At which pressure does the c-axis product of resistivity and mean free path of Sn (I4_1/amd) reach 8.844 ×10⁻¹⁶ Ω m², within 0.040 ×10⁻¹⁶ Ω m²? We answer this with calculations using PBEsol in the unnamed code. Runs are available at 0, 2, 4, 6 and 8 GPa and at no other settings.

We start at 2 GPa and get 9.034 ×10⁻¹⁶ Ω m². That is too high. With one run we cannot yet tell which way to go, so we try 6 GPa next and get 8.643 ×10⁻¹⁶ Ω m². The straight line through our last two points crosses the target near 3.9 GPa. Running at 4 GPa, the closest setting, gives 8.853 ×10⁻¹⁶ Ω m². This result is close enough to the target, so the search stops after three runs.

The table below lists every run described above, in the order in which it was made.

\begin{tabular}{lr}
\hline
pressure (GPa) & c-axis product of resistivity and mean free path (×10⁻¹⁶ Ω m²) \\
\hline
2 & 9.034 \\
6 & 8.643 \\
4 & 8.853 \\
\hline
\end{tabular}